Lattice parameter b of YSc2N3 (Cmcm) as a function of share of Sc replaced by In

The share of Sc replaced by In at which YSc2N3 (Cmcm) attains a lattice parameter b of 6.596 Å, within 0.003 Å, is sought through calculations with r2SCAN in the unnamed plane-wave code. The computed data cover only the settings 0, 25, 50, 75 and 100 %.

At 100 % the result is 6.637 Å. Since the result at the extreme setting was already too high, the search continues on the one remaining side with 75 %, which gives 6.635 Å.

A further step, to 50 %, yields 6.614 Å. A linear estimate places the target at about 29 %. The run at the nearest setting, 25 %, yields 6.597 Å. The result matches the target of 6.596 Å within the tolerance, so the search ends after four runs.